# Matching a set ionisation energy within a group of films that contain sulfur

The search looks among 12 films that contain sulfur for one with an ionisation energy of 5.872 eV, within 0.070 eV. Each candidate is calculated in turn with LDA in CP2K 2026.2.

Earlier calculations give the mean nearest-neighbour distance of each candidate. The table below lists them.

| candidate | crystal structure | film | mean nearest-neighbour distance (Å) |
|---|---|---|---|
| Pb2SeS(11-20) | R3m | 6.3 Å | 2.6380 |
| GaInSeS(100) | Pmn2_1 | 5.8 Å | 2.3605 |
| CdBiS2Cl(001) | Pnma | 6.3 Å | 2.5929 |
| ZnS(10-10) | wurtzite | 9.8 Å | 2.2460 |
| HgSO4(100) | Pmn2_1 | 13.1 Å | 1.6105 |
| LaSO(110) | Cmce | 5.4 Å | 2.1471 |
| SnSO(001) | P2_13 | 11.5 Å | 2.1467 |
| PbS(001) | rock salt | 11.7 Å | 2.6837 |
| Zn7Al7Sb2P5S7(11-20) | – | 13 Å, Sb at the surface | 2.3052 |
| SnPbTeS(11-20) | R3m | 6.5 Å | 2.6881 |
| Ge2TeS(010) | Cm | 8.0 Å | 2.5051 |
| CdS(10-10) | NiAs type | 9.9 Å | 2.6592 |

For films that contain sulfur, earlier results link a larger mean nearest-neighbour distance with a lower ionisation energy in most cases. The choice of the next candidate followed this rule.

1. The search starts with SnPbTeS(11-20). The result is 4.615 eV.
2. This is too low. A crystal with a smaller mean nearest-neighbour distance is next. This is Zn7Al7Sb2P5S7(11-20), with a mean nearest-neighbour distance of 2.3052 Å. It gives 5.646 eV.
3. From the last two results, a linear estimate gives a mean nearest-neighbour distance of about 2.2213 Å. The next candidate is ZnS(10-10), with 2.2460 Å. It gives 5.942 eV.

The crystal meets the condition. The search took three runs.